Which of 13 crystals that contain zinc has a mean nearest-neighbour distance of 2.52 Å, within 0.04 Å? The mean nearest-neighbour distance is calculated for one candidate at a time with PBEsol in VASP.

The mean atomic mass of each candidate is already known and is listed below.

| candidate | mean atomic mass (u) |
|---|---|
| Zn3Te2Se (P3m1) | 88.39 |
| ZnCr2O4 (spinel) | 33.34 |
| Zn2Hg2Te2SeS (Pmm2) | 112.27 |
| MgZn3Se2S2 (Cm) | 55.31 |
| Zn3WN4 (P2_1) | 54.50 |
| Zn2GaAgTe4 (I-42m) | 102.34 |
| ZnGeBi2O6 (R3) | 65.20 |
| ZrZn2SiO6 (R3) | 34.61 |
| ZnHg2TeSe2 (Immm) | 125.35 |
| SrCaZn4Bi4 (P2/m) | 122.51 |
| Zn3Au (Fm-3m) | 98.28 |
| ZnCd4HgTe4Se2 (P3m1) | 115.33 |
| MgZnCd4Te4Se2 (P3m1) | 100.64 |

Among crystals that contain zinc, a higher mean atomic mass has mostly gone with a larger mean nearest-neighbour distance in earlier results. This trend guides the choice of candidates.

The first calculation is for MgZnCd4Te4Se2. Its mean nearest-neighbour distance comes out as 2.68 Å. The last result exceeds the target, so Zn3Te2Se is calculated next, with a lower mean atomic mass of 88.39 u. It gives 2.54 Å. That meets the target of 2.52 Å within the tolerance, and the search stops after two runs.